This page records a search among 11 crystals with the rock-salt structure for an elastic constant C12 of 40.00 GPa, within 3.00 GPa. Each candidate is calculated in turn with PET-OMat-S in UPET. The volume per atom of each candidate, known from earlier calculations, is listed in the table below.

| candidate | volume per atom (Å³) |
|---|---|
| NiS | 13.20 |
| NbN | 11.05 |
| CeS | 23.08 |
| AlAs | 18.70 |
| YBi | 31.86 |
| CdO | 13.69 |
| PbBi | 34.51 |
| MgS | 17.84 |
| ZnSe | 19.47 |
| CdSe | 23.74 |
| HoN | 14.49 |

The candidates were chosen with the help of a trend seen in earlier results for crystals with the rock-salt structure: where the volume per atom is larger, the elastic constant C12 is mostly lower.

The search is started with CeS. Its elastic constant C12 is found to be 6.95 GPa. Too low a value is found, so the search moves to a smaller volume per atom. For MgS, with 17.84 Å³, 39.05 GPa is obtained. Since the result lies within the tolerance of the target, the search among the crystals is ended here, after two runs.